**The uniaxial stress of WO3 (P4/ncc) as a function of strain along [110] under uniaxial stress**

At which strain along [110] under uniaxial stress does the uniaxial stress of WO3 (P4/ncc) reach -3.83 GPa, within 1.00 GPa? Calculations with HSE06 in the unnamed plane-wave code are used to answer this. Calculations are available at -3, -1.5, +1.5 and +3 % and at no other settings.

The first run, at -3 %, gives -8.07 GPa. The value so far is too low. Since more stretching needs more tensile stress, the next setting is +1.5 %, which gives 5.14 GPa. A linear estimate from the last two results puts the target near -1.6 %. The closest setting that can be used is -1.5 %, where the result is -3.49 GPa. That is close enough to the target of -3.83 GPa, so no further run is needed.